This search looks for the biaxial strain in the (0001) plane that brings the in-plane stress of Cd2TeSe (R3m) to 0.646 GPa, to within 0.100 GPa, using PET-MAD-S 1.6+D3(BJ) in UPET 0.3.1. Because runs can only be performed at -2, -1, +1 and +2 %, the question comes down to choosing among these settings.

To begin with, a run at +2 % gives 1.307 GPa. So far the result is too high. Physics offers a guide here: more stretching needs more tensile stress. Following that hint, the next run uses +1 % and yields 0.653 GPa. At +1 %, with 0.653 GPa, the target is reached after two runs.